Using PBE+U in VASP 6.6.1, we calculate the maximum atomic spin moment of 9 crystals that contain cadmium one at a time until one reaches 2.6 μB, within 0.2 μB.

As a starting point, the following table gives the volume per atom of each candidate, taken from earlier calculations.

```
candidate    structure  volume per atom (Å³)
Mn3CdRh8O16      P-4m2                 12.04
Cs4CdCo3F12         C2                 17.88
Na2VCdF7          Imma                 14.98
Cd2CoReO6       P2_1/c                 11.83
MnCdSi2O6         C2/c                 12.96
CdFeSi2O6         C2/c                 12.01
EuCd2Hg2      P4_2/mnm                 27.32
Na10EuCd12       I-43m                 31.17
EuCd4Pd           Cmcm                 24.73
```

Among crystals that contain cadmium, a larger volume per atom has mostly gone together with a larger maximum atomic spin moment in earlier results, and the search makes use of this.

1. Starting with MnCdSi2O6, we obtain a maximum atomic spin moment of 4.6 μB.
2. Since the value is too high, we move to a crystal with a smaller volume per atom, namely Cd2CoReO6 at 11.83 Å³. Its result is 2.7 μB.

This crystal is therefore the one being looked for, and the search stops.